# Which of the crystals of two elements comes closest to the wanted Fermi velocity

The goal is a crystal with a Fermi velocity of 1.77 ×10⁵ m/s, within 0.20 ×10⁵ m/s, from among 11 crystals of two elements. Each candidate is computed separately using PBEsol in Quantum ESPRESSO.

For each candidate, the volume per atom is already available from previous calculations.

| candidate | structure | volume per atom (Å³) |
|---|---|---|
| NaPb | R-3m | 28.4 |
| NiRu2 | CdI2 type | 12.6 |
| CoGe2 | I4/mmm | 13.7 |
| Cu2C | antifluorite | 9.9 |
| LiB | P6_3/mmc | 10.7 |
| FeO | NiAs type | 9.4 |
| TaRh3 | Cu3Au type | 14.2 |
| NiSb | rock salt | 17.4 |
| GaPt3 | Cu3Au type | 14.7 |
| VH2 | fluorite | 6.0 |
| PtS | zinc blende | 19.0 |

Among crystals of two elements, a larger volume per atom has mostly gone with a higher Fermi velocity in earlier results. The choice of candidates follows this. The calculation for GaPt3, the first candidate, yields 3.58 ×10⁵ m/s. A value above the target calls for a smaller volume per atom. The choice is FeO, whose volume per atom is 9.4 Å³, and its result is 1.74 ×10⁵ m/s. The search is complete. This crystal is the one that was looked for.